Finding the strain along [0001] under uniaxial stress that gives Cd4Te2SeS (P3m1) a target transverse strain

For Cd4Te2SeS (P3m1), we search for the strain along [0001] under uniaxial stress that gives a transverse strain of 0.53 % within 0.05 %, using Stillinger-Weber in LAMMPS. A run is possible at -2, -1, +1 and +2 %, and at no setting in between or beyond.

We start at +2 % and obtain −0.51 %. The current value is too low, and a crystal that is stretched in one direction usually shrinks across it. The search therefore continues with −1 %, where it finds 0.26 %. From a linear estimate through the last two points, the target lies near −2.1 %. We take −2 %, the nearest setting, and get 0.53 %. That matches the target of 0.53 % within the tolerance, and the search ends after three runs.